Which of 11 films with (11-20) faces has a surface energy of 1.44 J/m², within 0.06 J/m²? We calculate the surface energy for one candidate at a time, with PET-OMAD-S in UPET 0.3.1. For each candidate, earlier calculations provide the mean nearest-neighbour distance. We list these values below.

```
candidate          crystal structure    film  mean nearest-neighbour distance (Å)
WN(11-20)                    WC type  10.0 Å                               2.1284
ScGaN2(11-20)                   P3m1   8.4 Å                               1.9413
LuCuIN(11-20)                   P3m1   5.6 Å                               2.0922
PdPtTe2(11-20)                 P-3m1   8.4 Å                               2.6848
Cd2HgTe2Se(11-20)               P3m1   9.0 Å                               2.6890
AuSn(11-20)                NiAs type   8.6 Å                               2.7857
Zn2SeS(11-20)                   P3m1   7.9 Å                               2.3023
InAs(11-20)                 wurtzite   6.4 Å                               2.6210
ZnSnN2(11-20)                  P-6m2   3.7 Å                               2.0272
MgZn3HgS5(11-20)                 R3m   3.9 Å                               2.2704
ZrTiC(11-20)                     R3m   4.8 Å                               2.0810
```

We draw on earlier results for films with (11-20) faces. In these, a larger mean nearest-neighbour distance mostly means a lower surface energy. That steers the choice.

We start with PdPtTe2(11-20). The result is 0.58 J/m². We need a higher value, so we move to a smaller mean nearest-neighbour distance. Zn2SeS(11-20) has 2.3023 Å and gives 0.37 J/m². Zn2SeS(11-20) breaks the rule of thumb. Its result moves away from the target. The mean nearest-neighbour distance alone does not decide. We continue. We need a higher value, so we move to a smaller mean nearest-neighbour distance. ScGaN2(11-20) has 1.9413 Å and gives 1.42 J/m². This is within the tolerance of the target, and the search stops after three runs.